This search looks for the strain along [100] under uniaxial stress that gives GeSn3 (C2/m) a uniaxial stress of -1.12 GPa, within 0.10 GPa. All runs use PBEsol in VASP. The available settings are -1.5, -0.75, +0.75 and +1.5 %. No others can be run.

Run 1, at +0.75 %: 0.62 GPa. Current value: too high. Since more stretching needs more tensile stress, the search moves toward -0.75 %. The run at -0.75 % gives -0.54 GPa. A straight line through the last two runs reaches the target at about -1.50 %. The nearest available setting is -1.5 %. It gives -1.13 GPa. The target was -1.12 GPa. This result is within the tolerance. No further runs are needed.